The aim of this series of runs is to find the pressure at which the volume per atom of WMo2O9 (P-3m1) reaches 13.365 Å³, within 0.020 Å³. Each run is a PBEsol calculation in the unnamed plane-wave code. Because runs are possible only at 0, 2.5, 5 and 7.5 GPa, any setting outside this list lies beyond what the data set can address.

At 2.5 GPa, the starting point, the calculation yields 13.488 Å³. The result up to here was too high. Given that pressure lowers the volume per atom, the appropriate next setting was 7.5 GPa, and it gave 13.226 Å³. Drawing a straight line through the two most recent results puts the target at about 4.8 GPa. The closest setting that can be used is 5 GPa, which gives 13.354 Å³. This is within the tolerance of the target, so the search ended here after three runs.